This section identifies a crystal among 12 crystals of the WC type whose density equals 6.0 g/cm³ within 0.4 g/cm³. Each candidate is calculated in turn with r2SCAN in VASP 6.6.1. The candidates and their known mean atomic mass are as follows.

| candidate | mean atomic mass (u) |
|---|---|
| AgPt | 151.48 |
| ZrHf | 134.86 |
| NiPt | 126.89 |
| NbS | 62.48 |
| AuPt | 196.03 |
| PdRu | 103.75 |
| CuPt | 129.31 |
| HfAl | 102.74 |
| WSi | 105.96 |
| NbAl | 59.94 |
| NbAs | 83.91 |
| CuRh | 83.23 |

We select candidates using earlier results for crystals of the WC type, in which a higher mean atomic mass mostly accompanies a higher density. WSi comes first, with a calculated density of 11.9 g/cm³. Since the result is too high, the next candidate has a lower mean atomic mass. NbAl (59.94 u) gives 5.8 g/cm³. This crystal fulfils the criterion, which concludes the search.